The aim is to find the biaxial strain in the (0001) plane at which the volume per atom of AlCuO2 (R-3m) equals 9.934 Å³ to within 0.040 Å³. Calculations were performed with PBE in VASP. Within this data set, the setting takes the values -2.4, -1.2, 0, +1.2 and +2.4 % only.

The search starts at +2.4 %, with a result of 10.678 Å³. It is known that stretching a crystal usually gives it more volume. As the value so far is too high, the next run used +1.2 % and yielded 10.469 Å³. From a straight line through the previous two runs, the target is expected at about -1.9 %. The next run was therefore made at -2.4 % and gives 9.847 Å³. The target is bracketed by the runs at -2.4 % and +1.2 %. A run at 0 %, between them, yields 10.261 Å³. The target lies between the results at -2.4 % and 0 %, so the next run was made at -1.2 %, which gives 10.053 Å³. Between the adjacent settings -2.4 % and -1.2 % the result passes the target of 9.934 Å³, but at neither setting is it within the tolerance. The best available setting is -2.4 % (9.847 Å³). Interpolating linearly gives approximately -1.9 %.

Table of all runs, in order of execution:

```
strain (%)  volume per atom (Å³)
2.4                       10.678
1.2                       10.469
-2.4                       9.847
0                         10.261
-1.2                      10.053
```